**Targeting a given minimum direct gap within crystals that contain sulfur**

Which of 15 crystals that contain sulfur reaches a minimum direct gap of 0.341 eV, to within 0.060 eV? Candidates are calculated in turn with PBEsol in VASP 6.6.1. Before these calculations, the geometries were relaxed with PBE.

The mean atomic mass of each candidate is already known and listed below.

| candidate | structure | mean atomic mass (u) |
|---|---|---|
| MgPbSeS | P3m1 | 85.63 |
| ZnCd2S3 | P3m1 | 64.40 |
| InHgAsS3 | Cc | 81.09 |
| HgPbSeS | P3m1 | 129.71 |
| MgS | P6_3mc | 28.18 |
| Al2CS | R3m | 24.51 |
| Pb6SeS5 | P2/m | 123.54 |
| Sc2S3 | C2/m | 37.22 |
| Zn3Se2S | Cmcm | 64.36 |
| Pb3Te2S | P-3m1 | 151.48 |
| TiCu4S4 | I-42m | 47.81 |
| AlGaIn2S6 | R3 | 51.87 |
| Sn2Pb4TeSeS4 | Amm2 | 116.75 |
| LiNbS2 | P6_3/mmc | 40.99 |
| GaAuS3 | C2/c | 72.57 |

The choice is guided by earlier results for crystals that contain sulfur: in these, a higher mean atomic mass mostly comes with a smaller minimum direct gap.

1. First, Al2CS is calculated, giving a minimum direct gap of 1.726 eV.
2. This is too high, so a crystal with a higher mean atomic mass is next: MgPbSeS, with 85.63 u. It gives 1.127 eV.
3. The next candidate, Pb6SeS5, has a higher mean atomic mass of 123.54 u, chosen because the last result was too high. Its result is 0.337 eV.

This is the crystal sought, and the search ends.